The question is at which biaxial strain in the (001) plane the mean nearest-neighbour distance of ZrHfO4 (I4_1/a) reaches 2.0615 Å, within 0.0009 Å. I answered it with MACE-MPA-0 calculations in MACE 0.3.16. Keep in mind that runs are only possible at -1, -0.5, 0, +0.5 and +1 %, so the answer has to be one of those settings.

First run: 0 %, giving 2.0598 Å.

The value so far is too low. Since stretching a crystal usually moves its atoms apart, the next setting to try is +0.5 %, which gave 2.0645 Å. That's where the search stops, with no setting inside the tolerance. The target, 2.0615 Å, lies between what 0 % and +0.5 % give, and those two are neighbours. 0 % is the closer of the pair at 2.0598 Å, and linear interpolation puts the crossing near +0.18 %.